The question for this entry: which of 12 crystals that contain aluminium has a formation energy of -0.0469 eV/atom, within 0.0100 eV/atom? We calculate the formation energy with PBE+D4 in CP2K, one candidate at a time.

The following table collects the mean nearest-neighbour distance of the candidates from earlier calculations.

```
candidate      structure  mean nearest-neighbour distance (Å)
NaCaAlAs2           Pmmm                                2.750
Al3Ga3AsN5            Cm                                1.952
AlGaSbAs             R3m                                2.515
Al3SbAs2           I-4m2                                2.505
AlGa2Tl3TeSe5         Cm                                2.533
AlIn2Sb2As          P3m1                                2.647
Al2CuAg             Pmm2                                2.648
Al4Cu             I4/mmm                                2.678
AlGa2In3Sb6         P31m                                2.715
AlGaIn3Sb5            Cm                                2.719
Al3GaSb3P           Amm2                                2.519
Al2BSb2As           P3m1                                2.428
```

Among crystals that contain aluminium, a larger mean nearest-neighbour distance mostly goes with a higher formation energy, according to earlier results. This tells us where to look first.

Our first calculation is for AlGaSbAs: -0.1829 eV/atom. The result is below the target. We move to a larger mean nearest-neighbour distance and pick Al2CuAg (2.648 Å), which gives -0.0486 eV/atom. That is within the tolerance, so this is the crystal we were looking for.